Calculations with LDA+U, run in SIESTA, are made one candidate at a time to find which of 11 crystals that contain oxygen reaches an effective electron mass of 0.684 mₑ, within 0.060 mₑ. Structural relaxation was done beforehand, with r2SCAN. The table lists the band gap of each candidate, taken from earlier calculations.

```json
[
  {"candidate": "BaZrO3", "structure": "I4/m", "band gap (eV)": 3.388},
  {"candidate": "Sr2HfTiO6", "structure": "I4/m", "band gap (eV)": 2.892},
  {"candidate": "SnPbO3", "structure": "cubic perovskite", "band gap (eV)": 0.932},
  {"candidate": "TiGe3O8", "structure": "C2/m", "band gap (eV)": 1.947},
  {"candidate": "TiSi2GeO8", "structure": "P-1", "band gap (eV)": 1.925},
  {"candidate": "SnO2", "structure": "P6_3/mmc", "band gap (eV)": 1.234},
  {"candidate": "SiGe3O8", "structure": "C2/m", "band gap (eV)": 2.118},
  {"candidate": "MgSn2O5", "structure": "Cmcm", "band gap (eV)": 1.860},
  {"candidate": "PbZrO3", "structure": "cubic perovskite", "band gap (eV)": 2.238},
  {"candidate": "MgZrO3", "structure": "P4mm", "band gap (eV)": 2.328},
  {"candidate": "V2WMoO10", "structure": "P-4", "band gap (eV)": 1.474}
]
```

The choice here is guided by earlier results for crystals that contain oxygen: a larger band gap mostly comes with a larger effective electron mass.

For MgSn2O5, the first candidate, the calculated effective electron mass is 0.264 mₑ. The value falls short of the target, so the next choice is PbZrO3, whose band gap is larger at 2.238 eV. Its result is 0.268 mₑ. To bring the value up, the search moves to a larger band gap. With 2.892 eV, Sr2HfTiO6 is chosen, and it gives 0.719 mₑ. That matches the target of 0.684 mₑ, so this is the crystal that was sought.